The strain along [001] under uniaxial stress is sought at which In6Bi2Sb3P (Cm) has a mean nearest-neighbour distance of 2.7637 Å within 0.0005 Å. Each run is a PET-MAD-S 1.6 calculation in UPET. Runs can be performed at 0, +1, +2 and +3 % and at no other setting.

Starting at 0 % gives 2.7562 Å.

The current value is too low. It is known that stretching a crystal usually moves its atoms apart, so the search moves to +1 % and obtains 2.7599 Å.

A straight line through the last two runs reaches the target at about +2.0 %. The nearest available setting, +2 %, gives 2.7637 Å.

The result is within the tolerance, so the search stops here, after three runs.